### Locating the share of Cl replaced by Br at which CsGeCl3 (R3m) reaches a target mean nearest-neighbour distance

We search for the share of Cl replaced by Br at which the mean nearest-neighbour distance of CsGeCl3 (R3m) reaches 2.83 Å within 0.01 Å, using r2SCAN calculations in GPAW 26.7.0. The available settings are limited to 0, 33.3, 66.7 and 100 %.

The search begins at 66.7 %, which gives 2.74 Å. Since one run alone does not reveal the direction and the value is too low, we try 33.3 % next and obtain 2.71 Å. We switch to the opposite side with a run at 100 %, because the last step moves away from the target. The result is 2.83 Å. This satisfies the tolerance, and the search concludes.